The aim was to find, among 13 crystals that contain gallium, one whose minimum direct gap is 0.99 eV to within 0.20 eV, calculating candidates one after another with GLLB-SC in GPAW 26.7.0. The geometries used here come from earlier relaxations with PBEsol.

We already had the mean atomic mass of each candidate, listed here.

| candidate | structure | mean atomic mass (u) |
|---|---|---|
| Ga3AsP2 | P-4m2 | 57.7 |
| Al2GaAsP2 | P3m1 | 43.4 |
| Al4Ga4AsP7 | P3m1 | 42.4 |
| AlGa5As6 | P3m1 | 68.8 |
| Ga5InAs6 | Cm | 76.1 |
| Al3GaP4 | P-43m | 34.3 |
| GaPO4 | C222_1 | 27.4 |
| ScAlGaInO6 | Cm | 35.2 |
| Ga4SbAs2P3 | Cm | 64.3 |
| Ga2O3 | Pbcn | 37.5 |
| AlGa2InO6 | P-3m1 | 37.7 |
| YScGaN3 | P3m1 | 40.9 |
| GaIn2AsP2 | Imm2 | 72.7 |

The choice is guided by earlier results for crystals that contain gallium, in which a higher mean atomic mass mostly came with a smaller minimum direct gap. For YScGaN3, the first candidate, the minimum direct gap is 3.21 eV. This is too high, so we turned to a crystal with a higher mean atomic mass: Ga3AsP2, whose mean atomic mass is 57.7 u, gives 2.22 eV. The value is above the target, and the next candidate therefore has a higher mean atomic mass. For Ga4SbAs2P3, with 64.3 u, the result is 0.91 eV. With this the target of 0.99 eV is met within the tolerance, and this crystal is the answer.